**Which pressure puts the density of Hg2BrN (R3m) where we want it**

At what pressure does Hg2BrN (R3m) reach a density of 9.05 g/cm³, to within 0.06 g/cm³? Calculations with PBE+D4 in CP2K can settle this. For this one, runs can be done at 0, 2, 4 and 8 GPa and nowhere in between.

I started at 0 GPa, which gives 8.41 g/cm³. The value so far is too low. Since pressure raises the density, the next setting to try is 4 GPa, and that gives 9.09 g/cm³. This is within tolerance. The answer is 4 GPa, giving 9.09 g/cm³, found after two runs. An interpolation between the runs puts exactly 9.05 g/cm³ near 3.76 GPa.